This entry seeks, among 11 films that contain indium, one with a surface energy of 0.82 J/m², within 0.04 J/m². The surface energy is calculated for one candidate at a time with PBE in Quantum ESPRESSO. From earlier calculations, the mean nearest-neighbour distance of every candidate is already known:

| candidate | crystal structure | film | mean nearest-neighbour distance (Å) |
|---|---|---|---|
| In4Sn(010) | C2/m | 5.3 Å | 3.10 |
| YSc2In2N5(110) | I4mm | 4.7 Å | 2.22 |
| LiInCdNi(110) | F-43m | 6.8 Å | 2.72 |
| LiInO(110) | P4/mmm | 6.4 Å | 2.13 |
| InAgSn(010) | Cm | 10.6 Å | 3.00 |
| In2SbP(11-20) | P3m1 | 4.4 Å | 2.59 |
| GaInN2(010) | Pmc2_1 | 5.9 Å | 1.97 |
| In4Au(110) | Ccce | 5.7 Å | 2.84 |
| Sc4AlInN6(010) | Cmmm | 6.7 Å | 2.13 |
| Al2InN3(10-10) | P-3m1 | 7.9 Å | 1.94 |
| La2ScInO6(010) | P2_1/c | 11.5 Å | 2.16 |

In earlier results for films that contain indium, crystals whose mean nearest-neighbour distance is larger mostly had a lower surface energy. The search follows this rule within the family.

Starting with Sc4AlInN6(010) gives 0.97 J/m².

Since the result exceeds the target, YSc2In2N5(110) follows, its mean nearest-neighbour distance being larger at 2.22 Å. The result is 0.83 J/m².

Here the crystal that was looked for is found, and no further candidates are needed.